**Searching crystals that contain aluminium for a target minimum direct gap**

This search asks which of 11 crystals that contain aluminium reaches a minimum direct gap of 2.4 eV, within 0.1 eV. The minimum direct gap is computed for a single candidate at each step, with PBEsol+D3 in GPAW 26.7.0. The table below lists the volume per atom for every candidate, taken from earlier calculations.

| candidate | volume per atom (Å³) |
|---|---|
| AlN (wurtzite) | 10.42 |
| ZnAl2S4 (spinel) | 17.37 |
| Al6AsP5 (P3m1) | 20.64 |
| AlGa3P4 (P3m1) | 20.31 |
| AlBPN (P-6m2) | 14.80 |
| Al3SbAs2 (P3m1) | 24.55 |
| AlIn2AsP2 (Imm2) | 23.97 |
| AlGa3Sb4 (P3m1) | 28.25 |
| Al2SeS (P-3m1) | 22.49 |
| Al2TeSe (P3m1) | 26.87 |
| GaAlP2 (Pmn2_1) | 20.28 |

Earlier results for crystals that contain aluminium show that those with a larger volume per atom mostly have a smaller minimum direct gap. We use this to guide the choice. First up is Al6AsP5. Its minimum direct gap is 2.0 eV. Since the result is below the target, we pick a crystal with a smaller volume per atom, namely GaAlP2 (20.28 Å³). It gives 1.5 eV. The rule of thumb does not hold for GaAlP2, whose result moved away from the target. Other factors besides the volume per atom matter, so we carry on. With the result below the target, the next choice is ZnAl2S4, which has a smaller volume per atom of 17.37 Å³. Its result is 2.4 eV. That meets the target of 2.4 eV, and this crystal is the one we were after.